**Screening crystals of space group R-3m for mean nearest-neighbour distance**

Given 10 crystals of space group R-3m, we look for one whose mean nearest-neighbour distance equals 2.08 Å within 0.04 Å, calculating candidates one by one with LDA in SIESTA.

Known values of the mean atomic mass for the candidates are as follows.

| candidate | mean atomic mass (u) |
|---|---|
| Ga2GeSe4 | 75 |
| Li4Fe3NiO8 | 24 |
| LiBi | 108 |
| TiVC2 | 31 |
| ZrTiO4 | 34 |
| Sn2AsI | 110 |
| NbCu | 78 |
| TaW | 182 |
| Al2HgSe2 | 82 |
| NiW | 121 |

Earlier results for crystals of space group R-3m show that those with a higher mean atomic mass mostly have a larger mean nearest-neighbour distance. This guides the choice of the next candidate.

Start with Ga2GeSe4. The result is 2.60 Å.

The value exceeds the target, so the choice moves to a lower mean atomic mass. Li4Fe3NiO8 (24 u) gives 1.94 Å.

The line through the two most recent results reaches the target near a mean atomic mass of 35 u. We take ZrTiO4 (34 u) and obtain 2.07 Å.

The condition is satisfied, and the search is complete after three runs.